Calculations with PBEsol in GPAW are used to search 15 crystals that contain titanium. The target is a formation energy of −0.81 eV/atom, with a tolerance of 0.10 eV/atom. One candidate is calculated at a time. For each candidate, the mean nearest-neighbour distance has already been calculated. We collect these values here.

```
candidate      structure  mean nearest-neighbour distance (Å)
Ti2FeNiO6             R3                               1.9184
TiCd2SnO6             R3                               2.0212
HfTiC2              P3m1                               2.1476
Ba4ZrTi2SnO12       Pmm2                               2.1248
ZrTi3Si2Ge2           Pm                               2.5300
HfTiNbN3            I4mm                               2.1252
Ti2Al3NiRu4         P4mm                               2.5732
TiAlRh2           P4/mmm                               2.6295
Ti2TaNbRu4        P4/mmm                               2.6500
TiCo6Si2Ge4        P-6m2                               2.3835
Ti4AlGaC2          P-3m1                               2.2792
Zr2TiWSi4             Pm                               2.5192
BaSrHfTiO6          Pmmm                               2.1585
BaTiAg2Se4          I222                               2.5544
TiTaZnSi            Fmmm                               2.7364
```

For crystals that contain titanium, earlier results indicate that the mean nearest-neighbour distance and the formation energy tend to rise together. This informs which candidate to try. We begin with BaSrHfTiO6. The result is −3.28 eV/atom. Too low. We move to a larger mean nearest-neighbour distance and select TiTaZnSi, with 2.7364 Å. There the value is −0.32 eV/atom. A linear estimate from the last two results points to a mean nearest-neighbour distance near 2.6407 Å. The closest candidate left is Ti2TaNbRu4, with 2.6500 Å. Its value is −0.50 eV/atom. A straight line through the last two results puts the target at a mean nearest-neighbour distance of about 2.5012 Å. Of the remaining candidates, Zr2TiWSi4 comes nearest, at 2.5192 Å. It gives −0.69 eV/atom. The last two results define a straight line. It reaches the target at a mean nearest-neighbour distance of about 2.4366 Å. Among those left, TiCo6Si2Ge4 is closest, at 2.3835 Å, and gives −0.47 eV/atom. The result for TiCo6Si2Ge4 moved away from the target, against the rule of thumb. The mean nearest-neighbour distance is not all that counts. The search continues. Since the result is too high, the next candidate has a smaller mean nearest-neighbour distance. For Ti4AlGaC2 (2.2792 Å), we obtain −0.79 eV/atom. The search is complete after six runs. This is the crystal sought.